The task is to find the thickness of a film with (11-20) faces at which AlGa2AsP2 (P3m1) has an ionisation energy of 5.360 eV, to within 0.010 eV, using calculations with PBEsol in Quantum ESPRESSO. The calculations in this exercise can only be run at the following settings: 3.9, 5.9, 7.8 and 9.8 Å.

At 5.9 Å, where we start, the calculation gives 5.385 eV. The value lies above the target. Since one run does not show the direction, we try 3.9 Å next, which gives 5.610 eV. The direction was wrong, so we move to the other side, to 7.8 Å. The result is 5.356 eV. This lies within the tolerance of the target, so the search ends here.